The task is to find the strain along [001] under uniaxial stress at which In2AsP (P-4m2) has a mean nearest-neighbour distance of 2.595 Å, to within 0.001 Å. I use r2SCAN in VASP for the runs. The workflow only runs at a fixed set of settings, so I can choose among 0, +1.5, +3 and +4.5 % and no other values.

At 0 %, the first calculation yields 2.587 Å.

So far the result has been too low. Stretching a crystal usually moves its atoms apart, which is why I chose +3 % for the next run. The result was 2.595 Å.

That is within the tolerance, so the search stops here.